The question was which number of layers brings the ionisation energy of WS2 (P6_3/mmc) to 5.965 eV, give or take 0.030 eV. I answered it with LDA runs in GPAW. I didn't relax the structures with the method used here. They had been relaxed with rev-vdW-DF2 beforehand. Keep in mind that the settings are limited to 1, 2, 3 and 5 layers.

At 5 layers, the result was 5.409 eV. The first run used a setting at one end of the range, and its value was too low. So only settings on one side are left. Next I tried 2 layers. It gives 5.590 eV.

Still short of the target, though the direction was right. I tried 1 layer next. The result was 5.952 eV. This lies within the tolerance of the target. The search took three runs.